The question here is at which strain along [010] under uniaxial stress the volume per atom of Si6GeSn (Pm) reaches 21.81 Å³, within 0.01 Å³. I answer it with calculations using PBEsol in Quantum ESPRESSO 7.5. The calculations can be set up at -0.75, 0, +0.75 and +1.5 %, and at no other settings.

The run at 0 % comes out at 21.90 Å³.

The value so far is too high. Since stretching a crystal usually gives it more volume, the next run moves to -0.75 %, which gives 21.81 Å³.

That is close enough to the target of 21.81 Å³, and the search stops after two runs.